The aim was to find the thickness of a film with (0001) faces that brings the mean nearest-neighbour distance of GeO2 (P3_121) to 1.763 Å, within a tolerance of 0.002 Å, on the basis of PBEsol calculations carried out in SIESTA 5.4.2. Runs can be carried out only at 5.7, 9.5, 13.3 and 17.1 Å, with no intermediate settings.

A first calculation at 17.1 Å gives a value of 1.769 Å. With the first run placed at one end of the range of settings and its result too high, all remaining candidates lie on a single side. Among them, 9.5 Å comes next, and it gives 1.763 Å. The result lies close enough to 1.763 Å to fall within the tolerance, and no further runs are needed.